Search over the biaxial strain in the (001) plane for a target minimum optical phonon frequency of Ba2ZnHgO4 (P4/mmm)

The aim is a minimum optical phonon frequency of 53.63 cm⁻¹ for Ba2ZnHgO4 (P4/mmm), within 0.30 cm⁻¹. The biaxial strain in the (001) plane required is searched for with PBE in VASP 6.6.1. No settings other than -2, -1, 0, +1 and +2 % were considered in the runs.

The search is started at +1 %, which gives 46.00 cm⁻¹. The value falls short of the target, but the direction of change cannot be told from a single run. A further run at 0 % gives 49.29 cm⁻¹. The target is estimated at about -1.3 % by a straight line through the last two points. A run at -1 %, the nearest available setting, gives 52.69 cm⁻¹. The change was in the right direction but too small. A run further on, at -2 %, gives 54.29 cm⁻¹. No setting meets the target. The neighbouring settings -2 % and -1 % give results on either side of 53.63 cm⁻¹, but neither lies within the tolerance. The closer of the two is -2 %, with 54.29 cm⁻¹. Linear interpolation between them reaches the target at about -1.6 %.

The complete sequence of runs is given in the table below.

```
strain (%)  min. optical phonon at Γ (cm⁻¹)
1                                     46.00
0                                     49.29
-1                                    52.69
-2                                    54.29
```